The aim here is to find at which pressure the lattice parameter b of Se (C2/m) comes to 3.72 Å, within 0.01 Å. I answer this with r2SCAN calculations in VASP. Calculations can be carried out only at the following settings: 0, 1.5, 3, 4.5 and 6 GPa.

The first run, at 0 GPa, gave 3.81 Å. It is known that pressure usually shortens the lattice parameters. As my value so far was too high, I moved to 1.5 GPa, where the calculation gave 3.78 Å. From a linear estimate through the last two points, the target should lie at roughly 4.5 GPa. I chose 4.5 GPa as the nearest available setting, which gave 3.72 Å. The result agrees with the target within the tolerance, and the search was complete after three runs.

The runs discussed so far are summarised below, in the order in which I made them.

```json
[
  {"pressure (GPa)": 0, "b (Å)": 3.81},
  {"pressure (GPa)": 1.5, "b (Å)": 3.78},
  {"pressure (GPa)": 4.5, "b (Å)": 3.72}
]
```